Which of 10 crystals that contain gallium has a density of states at the Fermi level of 0.307 states/eV per atom, within 0.030 states/eV per atom? The density of states at the Fermi level is calculated with PBEsol in VASP, one candidate at a time. These values rest on structures relaxed earlier with PBE. For every candidate the mean atomic mass is known in advance. It is given in the table below.

```
candidate,mean atomic mass (u)
Mn5Al2Ga3 (C2/m),53.8
Al2Ga3Fe5 (C2/m),54.2
AlGaCo2 (P4/mmm),53.6
Al2GaCo2Pt (Cmmm),72.8
Mn2AlGa (Pmmm),51.6
Al2GaNi2Pt (Cmmm),72.7
AlGaFe2 (P4/mmm),52.1
Al2GaPtRu2 (Cmmm),86.8
Al2Ga3Co5 (R-3m),55.8
Al2GaPd2Pt (Cmmm),88.6
```

The choice is guided by a trend seen earlier for crystals that contain gallium. Those with a higher mean atomic mass mostly show a lower density of states at the Fermi level.

First calculated: AlGaFe2, giving 1.140 states/eV per atom. The result is too high. We move to a crystal with a higher mean atomic mass, Al2GaPd2Pt (88.6 u), which gives 0.318 states/eV per atom. Since this lies within the tolerance, the search ends with this crystal.